A search over share of Si replaced by C for the wanted lattice parameter a of Si (diamond)

Take Si (diamond). We change its share of Si replaced by C until the lattice parameter a is 3.58 Å, within 0.10 Å. The calculations are PBE, done in ABINIT 10.8.3. There are runs at 0, 37.5, 50, 87.5 and 100 %. Those are the only settings we can use.

At 0 %, the first run gives 5.47 Å. With the extreme setting yielding an excessive value in the first run, the remaining candidates all lie on a single side. The subsequent calculation at 37.5 % returns 4.66 Å. A linear estimate from the last two points puts the target near 88 %. We run at 87.5 %, the closest available setting. That gives 3.81 Å. Right direction, too small a step. We push on to 100 %. The result is 3.57 Å. This meets the target 3.58 Å within the tolerance. No more runs are needed.